The target was a density of 2.62 g/cm³, within 0.04 g/cm³, for SiO2 (P3_221), to be reached by choosing the pressure. The calculations were done with Vashishta in LAMMPS. The settings open to the runs were limited to 0, 4, 8 and 16 GPa.

The search began at 16 GPa, which gave 3.51 g/cm³. The last value was too high. The next setting, 4 GPa, was taken from the side indicated by the fact that pressure raises the density, and the run gave 2.89 g/cm³. From the last two runs, a linear estimate placed the target near -1.2 GPa. The closest setting that could be used was 0 GPa, where the value was 2.64 g/cm³. That value was close enough to 2.62 g/cm³, and the search stopped there, having taken three runs.